## Searching among crystals of three elements for a set value of effective electron mass

The goal is to find, among 13 crystals of three elements, a crystal with an effective electron mass of 0.55 mₑ. A deviation of 0.02 mₑ is accepted. The effective electron mass of each candidate is computed separately with PBE+D3 in SIESTA. The table below gives the minimum direct gap of each candidate, taken from earlier calculations.

| candidate | minimum direct gap (eV) |
|---|---|
| Al2SeS (P-6m2) | 2.38 |
| CsCdF3 (cubic perovskite) | 4.18 |
| LiCdP (half-Heusler) | 0.79 |
| Ag3PO3 (R3c) | 1.46 |
| CdSnO3 (Pnma) | 0.56 |
| SrSnO3 (Pnma) | 1.74 |
| Li4PH (I4_1/a) | 1.53 |
| Li4AsH (I4_1/a) | 1.32 |
| ZnGeN2 (Pna2_1) | 1.78 |
| CaZn2P2 (P-3m1) | 1.17 |
| LiBiO3 (R-3) | 0.98 |
| Na6CdCl8 (Fm-3m) | 4.31 |
| LaAlO3 (cubic perovskite) | 3.62 |

Earlier results for crystals of three elements show that those with a larger minimum direct gap mostly have a larger effective electron mass. This trend guides the choice of candidates.

The calculation for Li4AsH comes first. It yields 0.30 mₑ.

This is too low. A crystal with a larger minimum direct gap is next: LaAlO3, with 3.62 eV. It gives 0.55 mₑ.

This crystal meets the requirement. The search ends after two runs.